Target: a density of states near the Fermi level of 0.39 states/eV per atom, within 0.01 states/eV per atom. Candidates: 11 crystals that contain zirconium. Method: SCAN in VASP 6.6.1, one candidate per run.

From earlier calculations, the candidates have the following mean nearest-neighbour distances:

```
candidate    structure  mean nearest-neighbour distance (Å)
ZrPtGe2         Pmn2_1                               2.5625
ZrTaSi2           R-3m                               2.5928
ZrTiN2           P-6m2                               2.1923
ZrRh         CsCl type                               2.8292
ZrPd3       Cu3Au type                               2.8168
ZrTiTa2N4         Pmm2                               2.1768
ZrC          rock salt                               2.3531
ZrAl3           I4/mmm                               2.7828
ZrWC              P3m1                               2.1883
ZrNi2Sn        Heusler                               2.7002
ZrW2       cubic Laves                               2.8360
```

Among crystals that contain zirconium, earlier results link a larger mean nearest-neighbour distance to a higher density of states near the Fermi level in most cases. The search uses this. The first run, on ZrTiN2, yields 0.28 states/eV per atom. A larger mean nearest-neighbour distance should raise the result, so ZrC (2.3531 Å) follows and gives 0.14 states/eV per atom. Against the rule of thumb, ZrC lands further from the target. The mean nearest-neighbour distance alone does not decide the outcome, and the search continues. A larger mean nearest-neighbour distance should raise the result, so ZrNi2Sn (2.7002 Å) follows and gives 0.53 states/eV per atom. Linear estimate: a mean nearest-neighbour distance of about 2.5756 Å. Nearest remaining candidate: ZrPtGe2, at 2.5625 Å, giving 0.39 states/eV per atom. That matches the target of 0.39 states/eV per atom, so this is the crystal sought. The search ends after four runs.